## Finding the share of Li replaced by Cs that gives LiF (rock salt) the wanted volume per atom

Goal: find the share of Li replaced by Cs at which LiF (rock salt) has a volume per atom of 8.51 Å³, give or take 0.90 Å³. Method: PET-OMAD-S in UPET. For this check, the available settings are 0, 25, 50, 75 and 100 %, so the answer has to come from one of those.

The first calculation, at 25 %, gives 16.32 Å³.

Above target. To see which way to go, the next run is at 0 %, with 8.01 Å³. With 8.01 Å³ at 0 %, the target is met. The search took two runs in all.